Sought here is the pressure at which GaAlAs2 (P3m1) attains a minimum direct gap of 0.867 eV, within 0.020 eV, as calculated with WC in FLEUR MaX-R8.1. Before these calculations, all structures had been relaxed with PBEsol. Only the following settings are available for the runs: 0, 2, 4 and 8 GPa.

At 2 GPa, the first run gives 0.760 eV. With the value below the target and only one run so far, a second run at 4 GPa is needed. It yields 0.875 eV. Since the result falls within the tolerance of the target, the search ends. By interpolation, the value of exactly 0.867 eV corresponds to about 3.86 GPa.